At which pressure does the minimum direct gap of Zr2HfO6 (Immm) reach 4.26 eV, within 0.01 eV? I answer this with r2SCAN calculations in VASP 6.6.1. All calculations start from structures relaxed with another method, PBEsol. You can choose among 0, 4, 8, 12 and 16 GPa, since these are the settings at which runs can be done.

My first run, at 4 GPa, gives 4.21 eV. The value is below the target. With a single run I cannot tell the direction, so I try 8 GPa next and get 4.26 eV. The result lies within the tolerance, so I am done after two runs.